### Searching crystals that contain zirconium for a target volume per atom

Which of these 12 crystals that contain zirconium comes to a volume per atom of 10.519 Å³, within 0.100 Å³? Each is calculated in turn with rigid-ion Morse using LAMMPS.

The candidates and their known mean atomic masses are as follows.

```json
[
  {"candidate": "Ba3ZrTi2O9", "structure": "P4/mmm", "mean atomic mass (u)": 50},
  {"candidate": "Zr2SiGeO8", "structure": "Cm", "mean atomic mass (u)": 34},
  {"candidate": "Mg2ZrSnO6", "structure": "I4/m", "mean atomic mass (u)": 35},
  {"candidate": "Sc4ZrTi2O12", "structure": "R-3", "mean atomic mass (u)": 29},
  {"candidate": "Zr3TiO8", "structure": "Pm-3m", "mean atomic mass (u)": 37},
  {"candidate": "ZrSiO4", "structure": "Cmmm", "mean atomic mass (u)": 31},
  {"candidate": "ZrSnO4", "structure": "I4_1/a", "mean atomic mass (u)": 46},
  {"candidate": "Sr2ZrSnO6", "structure": "P4/mcc", "mean atomic mass (u)": 48},
  {"candidate": "BaZrAl2O6", "structure": "P4/mmm", "mean atomic mass (u)": 38},
  {"candidate": "SrZrAl2O6", "structure": "R32", "mean atomic mass (u)": 33},
  {"candidate": "BaSrZr2O6", "structure": "Pmma", "mean atomic mass (u)": 50},
  {"candidate": "BaSrZrTiO6", "structure": "F-43m", "mean atomic mass (u)": 46}
]
```

Among crystals that contain zirconium, a higher mean atomic mass has mostly gone with a larger volume per atom in earlier results, and the search uses this.

First comes ZrSnO4, whose volume per atom is 11.276 Å³.

The last value is too high. A lower mean atomic mass points to BaZrAl2O6, at 38 u, which gives 10.557 Å³.

Its value matches the target of 10.519 Å³ within the tolerance, so this is the crystal the search looked for.